Share of O replaced by N as a control on the lattice parameter a of SiGeO4 (C2)

The task is to find the share of O replaced by N at which the lattice parameter a of SiGeO4 (C2) reaches 7.046 Å, within 0.004 Å, using CHGNet 0.3.0 calculations in the chgnet package. Runs are possible at 0, 4.17, 6.25 and 12.5 % only, so the answer has to be one of these settings.

A first run is made at 0 % and gives 7.033 Å. A value below the target came from the very first run, which used an extreme setting. Only the settings on the opposite side are left, and 4.17 % is tried next, giving 7.044 Å. With 7.044 Å at 4.17 %, the target is met after two runs.